# Finding the biaxial strain in the (110) plane that gives Si2Sn (I4/mmm) a chosen mean nearest-neighbour distance

For Si2Sn (I4/mmm), we search for the biaxial strain in the (110) plane that gives a mean nearest-neighbour distance of 2.6479 Å, within 0.0020 Å, using PBEsol as implemented in GPAW. We compute this quantity only at -2.25, -1.5, -0.75 and 0 %.

The first run, at 0 %, gives 2.6697 Å.

So far the value is too high. The known trend that stretching a crystal usually moves its atoms apart points toward -1.5 %, and the run there produces 2.6479 Å. The result meets the tolerance, and no further runs are needed.